## The density of crystals that contain sodium and the search for a set value

Which of 11 crystals that contain sodium has a density of 3.23 g/cm³, within 0.09 g/cm³? We calculate the density with HSE06 in VASP, one candidate at a time. We already have the mean atomic mass for all candidates. They are listed here.

| candidate | mean atomic mass (u) |
|---|---|
| Na2ZnSnSe3S (Cm) | 62.4 |
| Na3TeF (Pm-3m) | 43.1 |
| Na4InBH8Cl2O8 (P-4m2) | 17.7 |
| NaBeP (P6_3/mmc) | 21.0 |
| Na2InH4IO4 (P4/nmm) | 29.6 |
| NaNbO3 (P4mm) | 32.8 |
| NaGaSe2 (I-42d) | 62.7 |
| NaTaO3 (cubic perovskite) | 50.4 |
| Na3AsSe4 (I-43m) | 57.5 |
| Na5Li3 (Im-3m) | 17.0 |
| NaScS2 (R-3m) | 33.0 |

For crystals that contain sodium, a higher mean atomic mass mostly means a higher density. We use this to choose the next candidate.

The search begins with Na5Li3, which gives 0.90 g/cm³.

Below the target. Next candidate: NaTaO3, with a higher mean atomic mass of 50.4 u. Result: 6.83 g/cm³.

A straight line through the last two results puts the target at a mean atomic mass of about 30.1 u. Of the remaining candidates, Na2InH4IO4 comes nearest (29.6 u). It gives 3.33 g/cm³.

The result is above the target. Next: a crystal with a lower mean atomic mass, namely NaBeP (21.0 u). Result: 2.04 g/cm³.

Result: no match. By the search rule and the data so far, the mean atomic mass should lie between 21.0 u and 29.6 u. The remaining candidates all fall outside this range. Closest result: Na2InH4IO4, with 3.33 g/cm³.